Finding the pressure that gives PbBi2Te4 (I-4m2) a set density

The pressure is sought at which the density of PbBi2Te4 (I-4m2) comes to 8.2 g/cm³ (tolerance 0.1 g/cm³). Method: PBEsol+SOC in the unnamed code. The available settings are 0, 1.5, 3 and 6 GPa, and no others.

The first run, at 0 GPa, gives 7.6 g/cm³.

The value is too low. Since pressure raises the density, the next setting is 3 GPa, which gives 8.2 g/cm³. The result is close enough to 8.2 g/cm³, so the search is complete after two runs.